Finding the biaxial strain in the (110) plane that gives ScHfFe4 (F-43m) the maximum atomic spin moment we want

We want to find the biaxial strain in the (110) plane at which ScHfFe4 (F-43m) has a maximum atomic spin moment of 1.63 μB, give or take 0.01 μB. To get there, we run PBEsol in GPAW. The runs are limited to -3, -1.5, 0, +1.5 and +3 %, with nothing in between.

We start at +3 % and get 1.77 μB.

Here the first run already used the outermost setting and landed too high. With only one side left to try, we take 0 %, and the result is 1.67 μB.

A straight line through the last two runs hits the target at about −1.2 %. The nearest setting we can use is −1.5 %, which gives 1.63 μB.

That lands inside the tolerance around the target of 1.63 μB, so we stop.

For reference, this is the full list of runs, kept in the order we ran them.

```json
[
  {"strain (%)": 3, "max. spin moment of an atom (μB)": 1.77},
  {"strain (%)": 0, "max. spin moment of an atom (μB)": 1.67},
  {"strain (%)": -1.5, "max. spin moment of an atom (μB)": 1.63}
]
```